## Strain along [0001] under uniaxial stress and the mean nearest-neighbour distance of Ta2NbCo8Mo (P3m1)

The aim was to find the strain along [0001] under uniaxial stress at which the mean nearest-neighbour distance of Ta2NbCo8Mo (P3m1) reached 2.4801 Å, within 0.0003 Å. Each run was a PET-OMat-S calculation in UPET 0.3.1. Only -1.6, -0.8, 0, +0.8 and +1.6 % were available as settings for the runs.

The first run, at −1.6 %, gave 2.4723 Å. The last value was too low. The next setting, 0 %, was taken from the side indicated by the fact that stretching a crystal usually moves its atoms apart, and the run gave 2.4778 Å. A straight line through the last two runs reached the target at about +0.67 %. The nearest available setting was +0.8 %, which gave 2.4796 Å. Continuing the same way, the next run was made at +1.6 %, giving 2.4809 Å. No setting met the target. The target of 2.4801 Å lay between the results for the neighbouring settings +0.8 % and +1.6 %, but neither result was within the tolerance. The closest was +0.8 %, with 2.4796 Å. A straight line between the two results reaches the target at about +1.11 %.